### Selecting from crystals that contain gold by mean nearest-neighbour distance

Among 14 crystals that contain gold, one with a mean nearest-neighbour distance of 2.8891 Å (tolerance 0.0100 Å) is sought. The mean nearest-neighbour distance is calculated candidate by candidate using PBEsol in SIESTA 5.4.2. The table below gives the known mean atomic mass of every candidate.

```json
[
  {"candidate": "AuSb4 (Ccce)", "mean atomic mass (u)": 136.8},
  {"candidate": "In6Co2CuAu3 (P2/m)", "mean atomic mass (u)": 121.8},
  {"candidate": "Au2Ge (cubic Laves)", "mean atomic mass (u)": 155.5},
  {"candidate": "MnAu (C2/m)", "mean atomic mass (u)": 126.0},
  {"candidate": "Cu2AuSn (Cmcm)", "mean atomic mass (u)": 110.7},
  {"candidate": "ZrAlAu (half-Heusler)", "mean atomic mass (u)": 105.1},
  {"candidate": "AlInAu6 (P4/mmm)", "mean atomic mass (u)": 165.5},
  {"candidate": "Au3Pb (Fm-3m)", "mean atomic mass (u)": 199.5},
  {"candidate": "Zn2CrAu (P4/mmm)", "mean atomic mass (u)": 94.9},
  {"candidate": "AuSn3 (Cu3Au type)", "mean atomic mass (u)": 138.3},
  {"candidate": "Cu3Au3Sn2 (Pmm2)", "mean atomic mass (u)": 127.4},
  {"candidate": "Cu4Ag2AuSn (P3m1)", "mean atomic mass (u)": 98.2},
  {"candidate": "Au3Pd (Cu3Au type)", "mean atomic mass (u)": 174.3},
  {"candidate": "Zn2Au (antifluorite)", "mean atomic mass (u)": 109.2}
]
```

The choice is guided by earlier results for crystals that contain gold: in these, the mean nearest-neighbour distance is mostly larger where the mean atomic mass is higher. First, Cu3Au3Sn2 is calculated: 2.7282 Å. Since this lies below the target, the next candidate is Au2Ge, with a higher mean atomic mass of 155.5 u. It gives 2.8883 Å. That matches the target of 2.8891 Å, and the search stops after two runs.